At what biaxial strain in the (001) plane does the volume per atom of Zn2SeS (P-4m2) equal 20.86 Å³ to within 0.02 Å³? This is determined by PBEsol calculations in GPAW 26.7.0. Calculations are available only at the following settings: -1, 0, +1 and +2 %.

Run 1: at +2 %, result 21.01 Å³.

The setting +1 % is chosen next, since the value so far is too high and stretching a crystal usually gives it more volume. The calculation at +1 % gives 20.87 Å³.

The result lies within the tolerance, so the search ends here.